A search of crystals that contain nickel by maximum zone-centre phonon frequency without LO shift

This section searches 12 crystals that contain nickel for one with a maximum zone-centre phonon frequency without LO shift of 226.02 cm⁻¹. A deviation of 5.00 cm⁻¹ is allowed. Each candidate is calculated separately with vdW-DF-cx in SIESTA. The next table shows one value per candidate. It is the mean nearest-neighbour distance, taken from earlier calculations.

\begin{tabular}{lrr}
\hline
candidate & structure & mean nearest-neighbour distance (Å) \\
\hline
Ni2PI & P-6m2 & 2.4404 \\
CoNi & P4/mmm & 2.4293 \\
InNiCuAg & Pmmm & 2.6597 \\
NiSe2 & CdI2 type & 2.4147 \\
NiSi2 & fluorite & 2.3555 \\
Zn2NiCu & Pmmm & 2.5107 \\
HfNiGe & half-Heusler & 2.5207 \\
HfNiSi & half-Heusler & 2.4905 \\
CoNiSn8 & C222 & 2.6999 \\
Ni3Pt & Cu3Au type & 2.5538 \\
Zr2Ni & I4/mcm & 2.6828 \\
Li2InNi & F-43m & 2.6844 \\
\hline
\end{tabular}

The choice of candidate follows earlier results. For crystals that contain nickel, the maximum zone-centre phonon frequency without LO shift mostly falls as the mean nearest-neighbour distance rises. The search begins with NiSe2. Its maximum zone-centre phonon frequency without LO shift is 274.26 cm⁻¹. The value lies above the target. A crystal with a larger mean nearest-neighbour distance is therefore next. This is Zn2NiCu, at 2.5107 Å. The result is 261.03 cm⁻¹. The last result is above the target. So I looked for a larger mean nearest-neighbour distance. Ni3Pt has a mean nearest-neighbour distance of 2.5538 Å and gives 289.10 cm⁻¹. The result for Ni3Pt is further from the target than before. The rule of thumb predicted the opposite. So the mean nearest-neighbour distance does not explain everything. The search continues from here. Since the value is too high, the search moves to a larger mean nearest-neighbour distance. The next candidate is InNiCuAg, with 2.6597 Å. It gives 228.07 cm⁻¹. The target of 226.02 cm⁻¹ is met within the tolerance. The search over crystals took four runs.